Among 12 crystals that contain oxygen, one was sought whose density came to 9.824 g/cm³, to within 0.200 g/cm³. The candidates were calculated one by one with r2SCAN, using VASP 6.6.1.

The values of the mean atomic mass, known in advance for each candidate, are collected below.

```
candidate	structure	mean atomic mass (u)
CoO	rock salt	37.47
V2AlO4	Imma	27.55
BaCaGe2H4O8	I-4	28.42
CdSiO3	R-3	37.70
SrO2	I4/mmm	39.87
ZrHfO4	P4/mmm	55.62
Na2TaO3	C2/m	45.82
Pb2O3	P2_1/c	92.48
CaIrO3	Cmcm	56.06
HfZn2SnO6	R3	52.40
Ba2ScTaO6	Fm-3m	59.66
AlO	Immm	21.49
```

Previous results had indicated that, among crystals that contain oxygen, a higher mean atomic mass usually meant a higher density, and candidates were chosen with this in view.

Starting with BaCaGe2H4O8, the calculation gave 4.102 g/cm³. Since the result was too low, the search moved to Pb2O3, a crystal with a higher mean atomic mass of 92.48 u. Its value was 9.809 g/cm³. This crystal was therefore the one sought, and the search ended after two runs.